### Which of the crystals of space group I4mm has the density we want

Here's the question. We have 8 crystals of space group I4mm. Which one has a density of 2.97 g/cm³, within 0.20 g/cm³? We calculate the density with r2SCAN+D3(BJ) in VASP, one candidate at a time.

For each candidate we already know the mean atomic mass. Here it is:

```
candidate  mean atomic mass (u)
BaAuSi2Ge                  92.6
BaIn2AuGe                 127.3
BaAl2AuGe                  92.2
HCl                        18.2
Hg2ICl                    140.9
CdCu2SnO4                  52.8
HBr                        40.5
MgSn3O4                    55.6
```

In crystals of space group I4mm, earlier results link the two. A higher mean atomic mass mostly means a higher density. We let that steer the choice.

We start with Hg2ICl. Its density comes out at 7.31 g/cm³. Above target. Next is MgSn3O4, whose mean atomic mass is lower, at 55.6 u. We get 5.49 g/cm³. The value is too high, so we move to a lower mean atomic mass. We take HCl (18.2 u) and get 1.58 g/cm³. A linear estimate from the last two results says: mean atomic mass near 31.5 u. The nearest candidate left is HBr, with 40.5 u. Result: 2.85 g/cm³. Good. This is the crystal we wanted.